For BN (P6_3/mmc), which biaxial strain in the (0001) plane gives a minimum direct gap of 5.94 eV, within 0.01 eV? We answer this with calculations in VASP 6.6.1, using MGGAC. Before these calculations, the structures were relaxed with r2SCAN+rVV10. Runs are possible at -3, -2, -1 and 0 % and at no other settings.

A first calculation at 0 % yields 5.70 eV. With the first run already at an end of the range and its value too low, there was just one direction left to go. Moving that way to −1 % gave 5.78 eV. A straight line through the last two runs reaches the target at about −3.0 %. The nearest available setting is −3 %, which gives 5.94 eV. That is close enough to the target to count, and the search ends here.